## Finding a target density among crystals that contain zinc

This search goes through 14 crystals that contain zinc to find a density of 4.56 g/cm³, within 0.20 g/cm³. We calculate the density with PBE in the unnamed code for one crystal at a time.

The table below lists the mean atomic mass of each candidate, which is already known:

```
candidate          mean atomic mass (u)
Zn2Si3N (P4/mmm)                   38.2
MgZn2Te3 (P6_3mc)                  89.6
Li2ZnO2 (Pn-3m)                    22.3
ZnCdH4 (P4/mmm)                    30.3
ZnBe2O3 (P6/mmm)                   21.9
ZnCu (P6_3/mmc)                    64.5
ZnCd3O4 (I4/mmm)                   58.3
ZnBe4Se (P-6m2)                    30.1
ZnS (P4_12_12)                     48.7
ZnBe2O3 (Cmc2_1)                   21.9
ZnRe2 (I4_1/amd)                  145.9
ZnBe2Te4S (Pmm2)                   78.2
ZnBe2Se3 (I-4m2)                   53.4
Zn3Se2S (P3m1)                     64.4
```

To choose among the candidates, the search uses what earlier results show for crystals that contain zinc, namely that a higher mean atomic mass mostly comes with a higher density.

For ZnBe4Se, the first candidate, the calculated density is 3.67 g/cm³.

The value falls short, so the search moves to a higher mean atomic mass. Zn2Si3N, at 38.2 u, returns 3.50 g/cm³.

Zn2Si3N does not follow the rule of thumb: its result lies further from the target, so more than the mean atomic mass matters. Since the value is too low, we choose ZnS, with a higher mean atomic mass of 48.7 u. The calculation gives 3.99 g/cm³.

From a straight line through the last two results, the target corresponds to a mean atomic mass of about 60.9 u. Of the crystals left, ZnCd3O4 (58.3 u) fits best and returns 7.58 g/cm³.

Joining the last two results by a straight line, we expect the target at a mean atomic mass of about 50.2 u. ZnBe2Se3, at 53.4 u, lies nearest and gives 4.59 g/cm³.

With this result, the search has found the crystal it needs.